Searching crystals that contain cobalt for a target density

The question here is which of 9 crystals that contain cobalt has a density of 10.22 g/cm³, within 0.30 g/cm³. The density is calculated with PBEsol in VASP, one candidate at a time. Before the search, we already know the mean atomic mass of each candidate, as listed below.

| candidate | structure | mean atomic mass (u) |
|---|---|---|
| Co3NiCu3Hg | P-6m2 | 78 |
| Co4Se7S | R3 | 68 |
| Ca6Ti2ZnCoO12 | R32 | 30 |
| CoCu5 | R-3m | 63 |
| MnFeCo3Pd3 | P2/m | 76 |
| CoNiWSi6 | P3m1 | 52 |
| CoNi3Pd2 | C2 | 75 |
| CoIr3 | Cu3Au type | 159 |
| SrLi9Co2 | P6/mmm | 22 |

The choice is guided by what earlier results show for crystals that contain cobalt: where the mean atomic mass is higher, the density is mostly higher as well.

For the first candidate, SrLi9Co2, the density comes out as 2.05 g/cm³. Since the value falls short of the target, Co3NiCu3Hg was taken next because of its higher mean atomic mass of 78 u. The result is 10.86 g/cm³. The last two results, joined by a straight line, suggest a mean atomic mass of about 74 u. Among those left, CoNi3Pd2 (75 u) is closest. The result is 10.34 g/cm³. This crystal is the one the search was for. It took three runs to find it.